### Matching a wanted Debye temperature within crystals that contain tantalum

Among 10 crystals that contain tantalum, find one with a Debye temperature of 473.7 K (tolerance 7.0 K). Calculations: PET-OMAD-S in UPET, one candidate per run.

Previous calculations provide the volume per atom for each candidate, listed below.

| candidate | structure | volume per atom (Å³) |
|---|---|---|
| TaNbN | Cm | 13.15 |
| TiTa2VSi4 | Pmm2 | 14.63 |
| TaNbBiAs | Imm2 | 19.73 |
| TaMoN | P4/nmm | 12.12 |
| TaNb5As6 | P-6m2 | 17.11 |
| Ta2Nb4N3 | C2/m | 13.17 |
| ZrTa6C7 | Immm | 11.15 |
| TaW3N4 | Amm2 | 10.25 |
| HfTaC2 | P-6m2 | 11.50 |
| TaP | rock salt | 15.78 |

Among crystals that contain tantalum, those with a larger volume per atom have mostly had a lower Debye temperature in earlier results. That guides which candidate to try. Starting with TaNbN: 433.8 K. As the value fell short of the target, ZrTa6C7, whose volume per atom is smaller at 11.15 Å³, was calculated next and gave 505.5 K. Joining the last two results by a straight line, the target falls at a volume per atom of about 12.04 Å³. Next is TaMoN, at 12.12 Å³: 501.2 K. Result: nothing found. To reach 473.7 K, the crystal would need a volume per atom in the range 12.12 Å³ to 13.15 Å³, judging by the runs so far and the search rule. None of the candidates not yet tried lies there. The closest was TaMoN, with 501.2 K.